The volume per atom of SiO2 (rutile) should reach 7.83 Å³, within 0.01 Å³. The biaxial strain in the plane normal to [001] needed for this is found from PBEsol calculations in the unnamed plane-wave code. Calculations are available only at the following settings: -3, -1.2, -0.6 and 0 %.

A first run is made at -0.6 %. It gives 7.78 Å³.

It is known that stretching a crystal usually gives it more volume. As the value is too low, the search moves to 0 % and obtains 7.85 Å³. Neither -0.6 % nor 0 % gives a result within the tolerance, although the target of 7.83 Å³ lies between their results and no setting exists between them. The closer of the two is 0 %, with 7.85 Å³. Linear interpolation puts the target near -0.17 %.